### TiNbV2O8 (Pmmm): locating a target volume per atom as a function of strain along [100] under uniaxial stress

The strain along [100] under uniaxial stress required for the volume per atom of TiNbV2O8 (Pmmm) to reach 11.019 Å³, within a tolerance of 0.005 Å³, is located by a series of SevenNet-l3i5 runs in SevenNet. Calculations were restricted to -1.6, -0.8, 0, +0.8 and +1.6 %.

At +1.6 %, a value of 11.100 Å³ is obtained. The current value was too high. Given that stretching a crystal usually gives it more volume, a run at 0 % was carried out, and 11.054 Å³ was found.

The last step went in the right direction but not far enough, so -1.6 % is tried next, giving 11.009 Å³. As the target falls between the values obtained at -1.6 % and 0 %, the setting -0.8 % is examined, giving 11.032 Å³. No setting meets the tolerance. The neighbouring settings -1.6 % and -0.8 % give results either side of the target of 11.019 Å³, but neither lies close enough. The nearer is -1.6 %, with 11.009 Å³, and a straight line between the two results reaches 11.019 Å³ at about -1.25 %.